Goal: find the share of Rb replaced by K at which the Debye temperature of Rb2NiO2 (I4/mmm) reaches 233 K, within 4 K. Calculations with PBE in the unnamed plane-wave code. We can compute at 0, 25, 50, 75 and 100 %, and at no setting in between.

At 100 % the result is 280 K. Starting at an end of the range gave a value that was too high. That leaves settings on one side only. The next run uses 75 % and gives 254 K. Drawing a line through the last two results gives about 55 %. At 50 % the result is 234 K. The target is met within tolerance after three runs. No further runs.